Which of 10 crystals that contain platinum has a mean nearest-neighbour distance of 1.9682 Å, within 0.0200 Å? The mean nearest-neighbour distance is calculated with PBEsol in VASP 6.6.1, one candidate at a time. For guidance, the known mean atomic mass of each candidate appears in the following table.

```
candidate     structure  mean atomic mass (u)
Hf4CdPt            C2/m                   170
NiPt2Re          P4/mmm                   159
MnFe5Co2Pt2      P4/mmm                    84
LaPt2Si            R-3m                   139
PtRu5             P-3m1                   117
CoPtSiGe         Pmc2_1                    89
Ag3Pt        Cu3Au type                   130
Co2PtPbO4          P2/m                    73
LiPdPt3            P2/m                   140
Ni2Pd3PtSi3        Amm2                    80
```

For crystals that contain platinum, a higher mean atomic mass has mostly gone with a larger mean nearest-neighbour distance in earlier results. The choice is guided by that.

First up: LiPdPt3, with a mean nearest-neighbour distance of 2.6762 Å. That is too high, so a crystal with a lower mean atomic mass is next: Co2PtPbO4, whose mean atomic mass is 73 u. It gives 1.9664 Å. With a result matching 1.9682 Å, this crystal is the one looked for. It took two runs.